To determine the biaxial strain in the (110) plane at which AlP (zinc blende) attains a maximum zone-centre phonon frequency without LO shift of 425.89 cm⁻¹, within 2.00 cm⁻¹, a series of PBE calculations was carried out in VASP. Only the settings -2.4, -1.2, 0, +1.2 and +2.4 % can be examined, as the runs are restricted to these values.

The value obtained at -2.4 %, the starting point, is 447.84 cm⁻¹.

With the first run placed at one end of the range of settings and its result too high, the remaining candidates all lay on one side, and the following run, at 0 %, gave 426.59 cm⁻¹.

This lies within the tolerance, and the search ended there.